**Identifying crystals of space group P4/mmm that contain oxygen with a target Young's modulus**

Among 11 crystals of space group P4/mmm that contain oxygen, we seek one with a Young's modulus of 78.18 GPa to within 6.00 GPa, calculating the Young's modulus with MACE-MPA-0 in MACE 0.3.16 for one candidate at a time. Earlier calculations provide the mean nearest-neighbour distance for every candidate, as summarised in the following table.

```
candidate	mean nearest-neighbour distance (Å)
AlCoBi2O6	2.062
Eu2ZrTiO6	2.153
LuBi2ClO4	2.401
La2ScGaO6	2.128
Ca2ScAuO4	2.222
InSb2BrO4	2.344
LiAlO2	1.873
Ca2LiInO4	2.153
ScAlBi2O6	2.086
RbHf2InO6	2.168
BaNb2SnO6	2.234
```

In the case of crystals of space group P4/mmm that contain oxygen, earlier work shows that a larger mean nearest-neighbour distance is largely associated with a lower Young's modulus, and the search is steered accordingly.

The search starts with Ca2ScAuO4, yielding 88.38 GPa. Since the result lies above the target, the next candidate should have a larger mean nearest-neighbour distance. The choice is BaNb2SnO6 (2.234 Å), giving 135.03 GPa. For BaNb2SnO6, the value departed from the target rather than approaching it, which shows that the mean nearest-neighbour distance is not the sole factor. Further candidates are considered. With the value too high, a larger mean nearest-neighbour distance is sought, and InSb2BrO4 (2.344 Å) is selected. It returns 89.70 GPa. A straight line through the last two results places the target at a mean nearest-neighbour distance of about 2.372 Å. Of the remaining candidates, LuBi2ClO4 (2.401 Å) comes closest and gives 80.67 GPa. The target is reproduced within the tolerance, and this crystal is accordingly selected.